# The biaxial strain in the (001) plane that gives Cs2MnFeS4 (Imm2) a chosen mean nearest-neighbour distance

Runs with PBE in SIESTA 5.4.2 determine the biaxial strain in the (001) plane at which Cs2MnFeS4 (Imm2) has a mean nearest-neighbour distance of 2.5094 Å, within 0.0007 Å. Only the settings -3, -2, -1 and 0 % are available for this search.

The search begins at 0 %, which yields 2.5136 Å. The value so far is too high. Since stretching a crystal usually moves its atoms apart, the search moves to -1 %, which gives 2.5091 Å. With this result inside the tolerance, the search concludes after two runs.